Calculations with PET-OMat-S in UPET 0.3.1 are used to find out at which pressure the lattice parameter c of HfTi2TaSi4 (Pmmm) equals 7.621 Å, to within 0.005 Å. No run can be made at settings other than 0, 3, 6 and 12 GPa.

A first run is made at 6 GPa. It gives 7.594 Å.

The next setting follows from the fact that pressure usually shortens the lattice parameters. Since the value so far is too low, the run is made at 0 GPa, and the result is 7.645 Å.

From the last two runs, a linear estimate puts the target at about 2.8 GPa. The run is made at 3 GPa, the nearest available setting, and gives 7.621 Å.

The search is complete after three runs, because this value is within the tolerance.